Selecting from crystals of three elements by density

Which of 11 crystals of three elements has a density within 0.100 g/cm³ of 6.846 g/cm³? Candidates are calculated one by one with PET-OMAD-S in UPET 0.3.1. The following table gives the known mean atomic mass of each candidate.

| candidate | mean atomic mass (u) |
|---|---|
| TlAgSe2 (I-42d) | 117.55 |
| Cd4Se3S (Pmmm) | 89.83 |
| LaOF (R-3m) | 57.97 |
| HfV3Si4 (Pm) | 55.46 |
| ZrTiN2 (C2/m) | 41.78 |
| Cs2HgO2 (I4/mmm) | 99.68 |
| BPC2 (Pmm2) | 16.45 |
| Ta2PbO6 (P-31m) | 73.90 |
| ZrPd4Si (P-6) | 90.83 |
| GaInO3 (Cm) | 46.51 |
| Mg2CdO3 (I4/mmm) | 34.84 |

The choice is guided by earlier results for crystals of three elements: a higher density is mostly found where the mean atomic mass is higher.

1. The first calculation, for Cs2HgO2, yields a density of 6.036 g/cm³.
2. To bring the value up, TlAgSe2 is calculated next, with a higher mean atomic mass of 117.55 u. It yields 6.878 g/cm³.

The result matches the target of 6.846 g/cm³ within the tolerance, so this crystal is the one sought.